Screening crystals of space group R3m for a target minimum direct gap

Which of 17 crystals of space group R3m reaches a minimum direct gap of 1.0 eV, within 0.1 eV? Candidates are calculated one after another with LDA in the unnamed code.

The table lists the mean nearest-neighbour distance of every candidate, taken from earlier calculations.

\begin{tabular}{lr}
\hline
candidate & mean nearest-neighbour distance (Å) \\
\hline
Al5As2P3 & 2.369 \\
Y3GaInN5 & 2.313 \\
InTe & 2.777 \\
BN & 1.437 \\
Sc3GaInN5 & 2.195 \\
GeTe & 2.815 \\
Al2AsP & 2.375 \\
KNbO3 & 2.071 \\
Mg3Zn5Te6Se2 & 2.567 \\
InGaZnO4 & 1.960 \\
Mg3Cd5Te6Se2 & 2.706 \\
Al3InSb4 & 2.657 \\
NaYAsBr & 2.841 \\
AgGaS2 & 2.391 \\
InSe & 2.621 \\
Lu3GaInN5 & 2.270 \\
AlGa4In3P8 & 2.370 \\
\hline
\end{tabular}

The choice is guided by earlier results for crystals of space group R3m: where the mean nearest-neighbour distance is larger, the minimum direct gap is mostly smaller.

First run: GeTe, giving 0.5 eV. The result is below target. Next is InSe, with a smaller mean nearest-neighbour distance of 2.621 Å, giving 0.2 eV. For InSe, the result departs from the target despite its mean nearest-neighbour distance. The search goes on. To raise the value, Al5As2P3 (mean nearest-neighbour distance 2.369 Å, so smaller) is tried: 2.2 eV. Linear estimate: mean nearest-neighbour distance near 2.520 Å. The nearest remaining candidate, Mg3Zn5Te6Se2 at 2.567 Å, gives 0.7 eV. AgGaS2 follows, chosen for its smaller mean nearest-neighbour distance of 2.391 Å. Result: 0.6 eV. AgGaS2 does not follow the rule of thumb. Its result moved away from the target, so mean nearest-neighbour distance alone does not decide. AlGa4In3P8 follows, chosen for its smaller mean nearest-neighbour distance of 2.370 Å. Result: 1.0 eV. The result lies within the tolerance, so the search stops at this crystal.